This page records a search among 14 crystals that contain yttrium for a mean nearest-neighbour distance of 1.93 Å (tolerance 0.04 Å). Calculations were done one by one with r2SCAN in the unnamed code.

I had the mean atomic mass for every candidate beforehand. Here it is:

```
candidate   structure  mean atomic mass (u)
YRu2Si2        I4/mmm                  69.4
Ho3YN4          Pm-3m                  80.0
YCuTe2          I-42d                 101.9
YGaO3             R32                  41.3
LaYAl2O6       P4/mmm                  37.8
YScAl2O6          R32                  28.4
YAl6InO12          P1                  27.9
Y2Pt2O7         Fd-3m                  61.8
YGa2N3          P-3m1                  45.1
Y2Sc2InN5        C2/m                  45.3
LuYV2O8           I-4                  41.1
GdYCuO4          Cmcm                  53.4
Y3Sc2InN6        C2/m                  46.3
LuY3Ni4Sb4      P-43m                  97.0
```

The choice follows a trend seen earlier among crystals that contain yttrium, where a higher mean atomic mass mostly goes with a larger mean nearest-neighbour distance.

The search starts at Y2Pt2O7, whose mean nearest-neighbour distance is 2.07 Å. Since the result is above the target, I picked GdYCuO4, with a lower mean atomic mass of 53.4 u. Its result is 2.11 Å. GdYCuO4 did not follow the rule of thumb and moved away from the target, so mean atomic mass alone does not decide it. The search goes on. Since the result is above the target, I picked LaYAl2O6, with a lower mean atomic mass of 37.8 u. Its result is 2.02 Å. To bring the value down I chose YScAl2O6, with a lower mean atomic mass (28.4 u). It gives 1.93 Å. That matches the target of 1.93 Å within the tolerance, so this crystal is the one, found after four runs.